Question: at which thickness of a film with (11-20) faces does the surface energy of WSiN2 (P3m1) reach 1.93 J/m², within 0.02 J/m²? Calculations with PBE in CP2K answer it. Runs are available only at 4.3, 5.8, 7.2 and 8.7 Å.

Run 1 at 7.2 Å gives 1.87 J/m². The value is below the target. With one run the direction is not known, so the second run is at 8.7 Å. Result: 1.78 J/m². The last step moved away from the target. A run on the other side, at 5.8 Å, gives 1.92 J/m². This meets the target of 1.93 J/m². No further runs.